The search covers 15 crystals that contain niobium. Target: a longitudinal speed of sound of 10.554 km/s, within 0.200 km/s. Each candidate is calculated in turn, with PBEsol in VASP 6.6.1.

Each candidate has a mean nearest-neighbour distance from earlier calculations. These are listed below.

| candidate | structure | mean nearest-neighbour distance (Å) |
|---|---|---|
| Zr2NbB6 | R-3m | 2.029 |
| NbAsP | Cm | 2.513 |
| Ti2NbB6 | R-3m | 1.962 |
| ZrNb2MoN4 | P-3m1 | 2.198 |
| Nb2Mo3 | I4/mmm | 2.738 |
| NbVN2 | P-6m2 | 2.110 |
| TaNb | CsCl type | 2.837 |
| HfNb2CN2 | I4/mmm | 2.204 |
| TaNbP4 | Cm | 2.446 |
| TaNbC2 | Pmm2 | 2.253 |
| Na2TaNbO6 | P4/mmm | 2.132 |
| NbNi3 | P6_3/mmc | 2.491 |
| Nb2NiSi2 | Immm | 2.408 |
| Ta3NbRu4Sb4 | P-43m | 2.650 |
| NbMoSi4 | Cmmm | 2.640 |

Earlier results cover crystals that contain niobium. In these, the longitudinal speed of sound is mostly lower where the mean nearest-neighbour distance is larger. The search uses this as a guide. The search starts with NbVN2. The result is 9.376 km/s. The result falls short of the target. So the search moves to a smaller mean nearest-neighbour distance, picking Ti2NbB6 (1.962 Å). The result is 10.676 km/s. This is the crystal sought. The search ends.